Using r2SCAN in VASP 6.6.1, I searched for the pressure that brings the density of Y3CF5 (P-62m) to 5.164 g/cm³, within 0.020 g/cm³. The settings are limited to 0, 2, 4 and 6 GPa, so any run has to use one of them.

I started at 0 GPa, which gave 4.780 g/cm³.
The value so far is too low. Since pressure raises the density, I moved to 2 GPa, which gave 4.913 g/cm³.
Following a straight line through the last two runs leads to about 5.8 GPa. The nearest available setting, 6 GPa, gave 5.155 g/cm³.
Since this lies within the tolerance, no further runs were needed. The search took three runs in total.